Using VASP with PBEsol, we look for the pressure at which the volume per atom of NaAs (P2_12_12_1) comes to 21.657 Å³, to within 0.100 Å³. Runs are possible only at 0, 1, 2, 3 and 4 GPa.

First run: 4 GPa, giving 21.175 Å³. It is known that pressure lowers the volume per atom. With the current value too low, that points to 3 GPa, and the run there gives 21.700 Å³.

This falls within the tolerance, so the search for 21.657 Å³ ends with two runs. For exactly 21.657 Å³, interpolation gives about 3.08 GPa.